For CdTe (zinc blende), the task is to find the strain along [111] under uniaxial stress at which the volume per atom comes to 34.149 Å³, give or take 0.010 Å³. The runs were done with PBEsol in VASP 6.6.1. Since the calculations can only be done at -0.5, 0, +0.5 and +1 %, the question really comes down to which of these settings gets closest.

At 0 %, the starting point, the result is 34.216 Å³. The current result is too high, and stretching a crystal usually gives it more volume. Putting those two together, the next setting to try was −0.5 %. It gave 34.147 Å³. Since this is within the tolerance, the search is finished, with two runs in total. Exactly 34.149 Å³ would lie at about −0.486 %, judging by interpolation between the runs.